### Picking one of the films that contain cobalt by its net spin moment per atom

The search runs over 10 films that contain cobalt. The target net spin moment per atom is 0.48 μB, within 0.06 μB. One candidate at a time gets an r2SCAN calculation in VASP 6.6.1. The geometries were fixed in advance. They had been relaxed with PBEsol. Here is the density of states near the Fermi level of each candidate. We know these from earlier calculations.

| candidate | crystal structure | film | DOS within 0.2 eV of the Fermi level (states/eV per atom) |
|---|---|---|---|
| CoNi2Pt2(010) | Imm2 | 3.6 Å | 0.97 |
| HfCoIrSi2(110) | Cmme | 9.5 Å | 0.45 |
| FeCo(010) | Cmme | 7.9 Å | 0.67 |
| Fe2Co2NiPt(010) | Amm2 | 7.3 Å | 0.72 |
| TaCo3(0001) | – | 10 Å, Co at the surface | 0.47 |
| Co2NiCu2(001) | Immm | 12.4 Å | 0.88 |
| AlFe3Co2(110) | P4/mmm | 7.9 Å | 0.65 |
| Co2NiPd(110) | Pmmm | 6.2 Å | 0.82 |
| TiCoO3(0001) | R-3 | 4.6 Å | 0.42 |
| CoPdSn2(10-10) | P-3m1 | 3.4 Å | 0.62 |

Earlier results for films that contain cobalt show a trend. Those with a higher density of states near the Fermi level mostly have a larger net spin moment per atom. We use this to guide the choice.

1. The search begins with Co2NiCu2(001). Its net spin moment per atom is 0.88 μB.
2. That is too high. So we want a crystal whose density of states near the Fermi level is lower. We take Co2NiPd(110), with a density of states near the Fermi level of 0.82 states/eV per atom. It gives 1.27 μB.
3. With Co2NiPd(110), we got further from the target. The rule of thumb did not hold here. The density of states near the Fermi level clearly is not the whole story. Since the value is too high, the search moves to a lower density of states near the Fermi level and takes CoPdSn2(10-10) (0.62 states/eV per atom), which yields 0.44 μB.

That is close enough to the target. This crystal is the one, and it took three runs to find.